To find the biaxial strain in the (001) plane at which K3Sb (Fm-3m) had a mean nearest-neighbour distance of 3.626 Å, within 0.003 Å, a series of PBEsol calculations was run in Quantum ESPRESSO. Only the settings 0, +1.2, +2.4 and +3.6 % were available for the runs.

A first run was made at 0 % and gave 3.612 Å. The value so far was too low. Since stretching a crystal usually moves its atoms apart, the next run used +1.2 %, which gave 3.617 Å. A straight line through the last two runs reached the target at about +3.4 %. The nearest available setting was +3.6 %, which gave 3.644 Å. A linear estimate from the last two runs put the target at about +2.0 %, so the next run was made at the nearest available setting, +2.4 %. It gave 3.632 Å. Although the target of 3.626 Å fell between the results for the neighbouring settings +1.2 % and +2.4 %, both missed it by more than the tolerance. The best of them was +2.4 %, which gave 3.632 Å. A linear estimate put the target at about +1.9 %.